We want to find, among 16 crystals of three elements, one with a Debye temperature of 228 K give or take 7 K. Each candidate is calculated in turn using LAMMPS with EAM. To guide the choice, here is the known mean atomic mass of each candidate.

| candidate | mean atomic mass (u) |
|---|---|
| Fe9CoPt2 (C2/m) | 79.3 |
| Fe2Co3Pt (P-3m1) | 80.6 |
| Ta2WMo2 (Fmmm) | 147.5 |
| Fe3Co4Ni5 (P4/mmm) | 58.1 |
| Fe5Co4Ni (P4/mmm) | 57.4 |
| Cu2AgPt (P2) | 107.5 |
| TiTaW2 (Pmmm) | 149.1 |
| Fe2Co3Pd3 (P4mm) | 76.0 |
| FeCoNi (Pmm2) | 57.8 |
| AlCoAg (P3m1) | 64.6 |
| CuPt2W (P4/mmm) | 159.4 |
| FeCo2Ni (P4/mmm) | 58.1 |
| FePt2Mo (Pmmm) | 135.5 |
| Ag2Au2Pt (P2/m) | 161.0 |
| Fe2Ni5Pd (Pmmm) | 63.9 |
| FeAuPd6 (P4/mmm) | 111.4 |

Among crystals of three elements, a higher mean atomic mass has mostly gone with a lower Debye temperature in earlier results, and the search uses this to choose candidates.

For FeAuPd6, the first candidate, we get 270 K. The result is above the target. Next is FePt2Mo, whose mean atomic mass is higher at 135.5 u, and it comes out at 267 K. That is too high, so we move to a crystal with a higher mean atomic mass: CuPt2W, at 159.4 u. It gives 224 K. This is the crystal we were looking for, and the search ends here.